Finding the pressure at which CaS (rock salt) reaches a set band gap

I search for the pressure that gives CaS (rock salt) a band gap of 2.12 eV (tolerance 0.01 eV), calculating with PBEsol in ABINIT 10.8.3. My calculations are restricted to 0, 0.5, 1, 1.5 and 2 GPa, so the answer has to come from those runs.

The first setting I try is 0 GPa. Result: 2.16 eV.

My first run was at one end of the range of settings, and its value came out too high. That leaves only settings on one side, so I ran 1 GPa next. It gives 2.12 eV. That is within the tolerance, so I stop here after two runs.